Selection of a crystal with a target band gap from crystals that contain oxygen

The target is a band gap of 5.42 eV, within 0.20 eV, among 14 crystals that contain oxygen. The band gap is obtained for one candidate at a time from evGW0@r2SCAN calculations in VASP. The calculations were performed on structures relaxed beforehand with HSE06. The following table gives the mean atomic mass of every candidate, which is known in advance.

```
candidate    structure  mean atomic mass (u)
Ba2BiSbO6          R-3                    70
CaTiO3          I4/mcm                    27
SrSnO3            Imma                    51
SrCaTiPtO6         I-4                    47
Ba2ZrSnO6        Fm-3m                    58
TiSiO4          P6_3mc                    23
Na2InH4ClO4     P4/nmm                    22
BaCaTi2O6         Pmm2                    37
TiO2          P6_3/mmc                    27
ZrSn3O8           Immm                    48
TiSi3O8           P3m1                    22
ZrO2            rutile                    41
BaCaSn2O6       P4/mmm                    51
Zr3SnO8           Immm                    43
```

The choice is guided by earlier results for crystals that contain oxygen, in which those with a higher mean atomic mass mostly have a smaller band gap.

1. The first crystal calculated is TiSiO4, with the result 7.48 eV.
2. This is too high, so a crystal with a higher mean atomic mass is taken next: ZrO2, whose mean atomic mass is 41 u. It gives 5.55 eV.

The result matches the target of 5.42 eV, so this is the crystal that was looked for.